The aim is to find, among 8 crystals of two elements, one with a density of 7.03 g/cm³ ± 0.30 g/cm³. Candidates are calculated one by one with PBEsol in VASP 6.6.1. We already have the mean atomic mass for every candidate, as follows.

| candidate | structure | mean atomic mass (u) |
|---|---|---|
| Al2Ru | P4/mmm | 52 |
| TiAu | CsCl type | 122 |
| Zr2Zn | I4/mmm | 83 |
| SnP2 | Pa-3 | 60 |
| Pt3Sn4 | C2/m | 151 |
| LuRh2 | cubic Laves | 127 |
| Co3Ag | Pmmm | 71 |
| LaAl2 | cubic Laves | 64 |

In earlier results for crystals of two elements, mean atomic mass and density mostly rise together. We pick candidates with this in mind. The first candidate is TiAu. Its density comes out at 12.16 g/cm³. The value is above the target, so we pick a lower mean atomic mass. LaAl2 has 64 u and gives 4.89 g/cm³. From a straight line through the last two points, the target lies near a mean atomic mass of 81 u. We take Zr2Zn, at 83 u, and get 6.96 g/cm³. This meets the target of 7.03 g/cm³. The search ends here.